Among 13 crystals that contain lanthanum, we want the one whose maximum zone-centre phonon frequency without LO shift lies within 20.0 cm⁻¹ of 403.0 cm⁻¹. We calculate the maximum zone-centre phonon frequency without LO shift for one candidate at a time with MACE-MPA-0, using MACE. Previous calculations provide the bulk modulus for every candidate:

| candidate | bulk modulus (GPa) |
|---|---|
| LaGdSO2 (P3m1) | 104.08 |
| CaLaMg4 (F-43m) | 30.96 |
| LaSeO (Cmce) | 86.94 |
| LaTi2AuO6 (P4/mmm) | 196.09 |
| NaLaSn2O6 (C2/m) | 47.25 |
| Ba2LaCu2BiO7 (Pmm2) | 94.47 |
| LaYTa2O8 (P2) | 127.80 |
| LaSc3B (Pm-3m) | 54.15 |
| NaLaZr2O6 (P4/mmm) | 166.38 |
| LaLuCu2Te2O2 (P4mm) | 70.11 |
| CaLa2SiO6 (R-3) | 140.46 |
| La2TlCdAg4 (P4/mmm) | 53.50 |
| LaC6 (P6_3/mmc) | 206.48 |

Among crystals that contain lanthanum, a higher bulk modulus has mostly gone with a higher maximum zone-centre phonon frequency without LO shift in earlier results, and this guides which candidate to try next.

Starting with CaLaMg4, we obtain 264.9 cm⁻¹. To bring the value up toward the target, we try a higher bulk modulus. LaSc3B, at 54.15 GPa, gives 225.0 cm⁻¹. With LaSc3B, the value moved further from the target, which the rule of thumb did not predict. Bulk modulus alone is not enough, so we keep searching. Since the value is too low, the next choice is Ba2LaCu2BiO7, whose bulk modulus of 94.47 GPa is higher. It yields 517.9 cm⁻¹. According to a straight line through the two most recent results, the target corresponds to a bulk modulus of about 78.65 GPa. The candidate closest to this value is LaSeO, with 86.94 GPa, and it produces 434.6 cm⁻¹. To bring the value down toward the target, we try a lower bulk modulus. LaLuCu2Te2O2, at 70.11 GPa, gives 411.4 cm⁻¹. This crystal meets the target of 403.0 cm⁻¹ within the tolerance, so it is the one we were looking for, found after five runs.